## Search of crystals of space group R-3m for a given density of states near the Fermi level

This search looks for a crystal among 10 crystals of space group R-3m whose density of states near the Fermi level comes to 0.24 states/eV per atom, to within 0.02 states/eV per atom. Each is calculated in turn with r2SCAN+rVV10 in VASP. Structures were relaxed beforehand with r2SCAN+D3(BJ).

Known mean atomic mass for each candidate:

```
candidate	mean atomic mass (u)
CuO2	32
NbS2	52
Sc2GeTe4	96
In2Te3	122
ZrTe2	115
Al2GeTe4	91
Ti2PTe2	76
TaSe2	113
TaS2	82
Ga2GeTe4	103
```

The choice follows a trend seen before in crystals of space group R-3m. A higher mean atomic mass there mostly means a lower density of states near the Fermi level.

1. Starting with Ti2PTe2, the density of states near the Fermi level comes out as 0.41 states/eV per atom.
2. The result is above target, so Ga2GeTe4, with a higher mean atomic mass of 103 u, is next. It gives 0.41 states/eV per atom.
3. Result too high. Next candidate In2Te3, mean atomic mass 122 u, higher than before. Result 0.23 states/eV per atom.

Match found after three runs: this is the crystal that was sought.